In2O3 (R-3c): setting the volume per atom by biaxial strain in the (11-20) plane

Using the unnamed code with r2SCAN, we look for the biaxial strain in the (11-20) plane at which the volume per atom of In2O3 (R-3c) comes to 12.55 Å³, to within 0.02 Å³. Sampling is restricted to -1.5, -0.75, 0, +0.75 and +1.5 %, with nothing in between.

The search begins at 0 %, with a result of 12.75 Å³. The value so far is too high. Since stretching a crystal usually gives it more volume, the next run moves to -0.75 %, which gives 12.65 Å³. From the last two results, a straight line suggests roughly -1.50 %. The nearest choice is -1.5 %, which gives 12.54 Å³. This falls within the tolerance, so the search for 12.55 Å³ ends with three runs.

Each run named in the text is listed here, earliest first.

```
strain (%)  volume per atom (Å³)
0                          12.75
-0.75                      12.65
-1.5                       12.54
```